**AgGaS2 (I-42d): biaxial strain in the (001) plane for a specified volume per atom**

At which biaxial strain in the (001) plane does AgGaS2 (I-42d) have a volume per atom of 20.982 Å³, within 0.050 Å³? This is determined with MS0 calculations in VASP 6.6.1. Calculations can be set up at -4.5, -3, -1.5 and 0 % and at no other settings.

Run 1 is at 0 %: 21.605 Å³. The current value is too high, and stretching a crystal usually gives it more volume. The search therefore moves to −1.5 %. The result there is 21.391 Å³. A straight line through the last two runs reaches the target near −4.4 %. The nearest available setting, −4.5 %, gives 20.879 Å³. Next is −3 %, between −4.5 % and −1.5 %, which bracket the target. It gives 21.140 Å³. Look at −4.5 % and −3 %. No other setting lies between them. The target of 20.982 Å³ falls between their results. But both results miss the tolerance. So the search ends with −4.5 % as the closest, at 20.879 Å³. Drawing a straight line between the two results gives about −3.9 %.